Which of 10 crystals of space group P3m1 has a minimum direct gap of 1.192 eV, within 0.030 eV? The candidates are calculated one by one with PBE+rVV10L in VASP 6.6.1. Prior to these calculations, all structures were relaxed with PBEsol. The known mean atomic masses of the candidates are listed in the table below.

\begin{tabular}{lr}
\hline
candidate & mean atomic mass (u) \\
\hline
Si5SnC6 & 28 \\
MgCd5Se3S3 & 77 \\
Cd5HgSe3S3 & 91 \\
Mg2TeS & 52 \\
ZnCd5Se3S3 & 80 \\
Al2InN3 & 35 \\
BeCd5Se3S3 & 75 \\
HfSi5C6 & 33 \\
InAlN2 & 42 \\
Pb2SeS & 131 \\
\hline
\end{tabular}

Earlier results for crystals of space group P3m1 show that those with a higher mean atomic mass mostly have a smaller minimum direct gap. This guides the choice of candidates.

For BeCd5Se3S3, the first candidate, the calculated minimum direct gap is 0.645 eV.

As the value falls short of the target, the next candidate is chosen with a lower mean atomic mass. This is InAlN2 (42 u), which yields 0.942 eV.

This is too low, so a crystal with a lower mean atomic mass is taken next: Si5SnC6, whose mean atomic mass is 28 u. It gives 2.298 eV.

A straight line through the last two results puts the target at a mean atomic mass of about 39 u. Of those left, Al2InN3 comes nearest (35 u), and it gives 1.156 eV.

A straight line through the last two results puts the target at a mean atomic mass of about 35 u. Of the remaining candidates, HfSi5C6 comes nearest (33 u), and it gives 1.195 eV.

The result matches the target of 1.192 eV, so this is the crystal that was looked for.